At which pressure does the lattice parameter a of Au2SnPbO4 (P-3m1) reach 3.4302 Å, to within 0.0070 Å? Calculations with MACE-MPA-0 in MACE can answer that. Here the choice is restricted: a run can be set up at 0, 2.5, 5 and 10 GPa, but nowhere else.

To begin with, a calculation at 2.5 GPa yields 3.5196 Å.

The result so far is too high, and physics points the way: pressure usually shortens the lattice parameters. Moving accordingly to 10 GPa gives 3.4313 Å. That meets the target within the tolerance, so no further runs are needed.